### On the biaxial strain in the (0001) plane needed for a given mean nearest-neighbour distance in TiSiC2 (R3m)

Which biaxial strain in the (0001) plane gives TiSiC2 (R3m) a mean nearest-neighbour distance of 1.9160 Å, within 0.0020 Å, is determined here by calculations with PBEsol in VASP 6.6.1. Runs could be performed at -2, -1, 0, +1 and +2 % and at no other settings.

The first run, at -2 %, gives 1.9123 Å. Here the value was too low, and stretching a crystal usually moves its atoms apart. The next setting chosen on that basis was -1 %, giving 1.9217 Å. The search therefore ends without a match. Its closest result is 1.9123 Å, obtained with -2 %. The target of 1.9160 Å lies between the results for -2 % and -1 %, and a straight line through them would reach it at roughly -1.6 %.